The question is which of 14 crystals that contain germanium has a Debye temperature of 446.2 K, within 8.0 K. The Debye temperature is calculated with HSE06 in the unnamed plane-wave code, one candidate at a time.

Each candidate comes with a known mean atomic mass, listed here.

```
candidate              mean atomic mass (u)
TiNiGe (half-Heusler)                 59.73
NiSiGe (P4/mmm)                       53.14
NiGe2 (fluorite)                      67.98
Cu7Ge (Fm-3m)                         64.68
TiGeN2O (Cc)                          32.90
CoGe2 (I4/mcm)                        68.06
Ti3GeN4O2 (P1)                        30.43
TaRuGe (P-6m2)                       118.22
Ti4Ni3PtGe4 (P-43m)                   71.10
BaAuSi2Ge (I4mm)                      92.62
Al3Ni4Ge (Im-3m)                      48.54
SiGe4SnN8 (Pm)                        39.24
TiGe3N4O2 (P1)                        35.38
Ge5SnN8 (Pm)                          42.42
```

Within crystals that contain germanium, those with a higher mean atomic mass have mostly shown a lower Debye temperature in earlier results, and the selection follows this rule. Calculation starts with TiGeN2O, whose Debye temperature comes out at 470.0 K. The value is too high, which points to a higher mean atomic mass. The next candidate, SiGe4SnN8 at 39.24 u, gives 556.6 K. With SiGe4SnN8, the result moved the wrong way, a sign that the mean atomic mass does not determine everything. The search proceeds nonetheless. The next candidate, Ti4Ni3PtGe4, has a higher mean atomic mass of 71.10 u, chosen because the last result was too high. Its result is 447.7 K. With this result the crystal sought is found, and no further candidates are examined.